Which of 13 crystals of space group R3m that contain selenium has a band gap of 0.51 eV, within 0.08 eV? We calculate the band gap with LDA in GPAW, one candidate after another. A relaxation with PBE provides the crystal structures used here. The mean atomic mass of each candidate is already known and appears in the following table.

\begin{tabular}{lr}
\hline
candidate & mean atomic mass (u) \\
\hline
InAuSeS & 105.7 \\
ZnCd3Se3S & 83.9 \\
Zn2SeS & 60.4 \\
TaCu3SeS3 & 68.3 \\
GeSnTeSe & 99.5 \\
ZnSnTeSe & 97.7 \\
TaCu3Se3S & 80.1 \\
Mg3ZnSe3S & 50.9 \\
MgCr4Se8 & 66.5 \\
ZnBe3Se3S & 45.2 \\
ZnHg3Se3S & 117.0 \\
CdHgSeS & 106.0 \\
MgPbTeSe & 109.5 \\
\hline
\end{tabular}

Earlier results for crystals of space group R3m that contain selenium show that those with a higher mean atomic mass mostly have a smaller band gap. This guides the choice of candidates.

We calculate GeSnTeSe first and obtain 0.41 eV. We continue with ZnSnTeSe, whose mean atomic mass is lower at 97.7 u, because the last result is too low. This yields 0.23 eV. The result for ZnSnTeSe goes against the rule of thumb and away from the target, showing that the mean atomic mass does not settle the question alone. To bring the result up, we take a crystal with a lower mean atomic mass, namely ZnCd3Se3S at 83.9 u. Its result is 0.44 eV. With this value within the tolerance, the search has found its crystal after three runs.